This search concerns TiAl2NiCu4 (Pmmm): which biaxial strain in the (010) plane gives a volume per atom of 13.219 Å³, within 0.030 Å³? Each run is an HSE06 calculation in the unnamed code. Only the settings -2, -1, 0, +1 and +2 % are available, so the search is limited to these values.

We start at 0 % and get 12.942 Å³.

The current value is too low. From physics, stretching a crystal usually gives it more volume. That points us to +1 %, and the run gives 13.085 Å³.

From the last two runs, a linear estimate points to +1.9 %. Rounding to the nearest available setting, we run at +2 % and obtain 13.227 Å³.

This meets the target of 13.219 Å³ within the tolerance. The search is complete.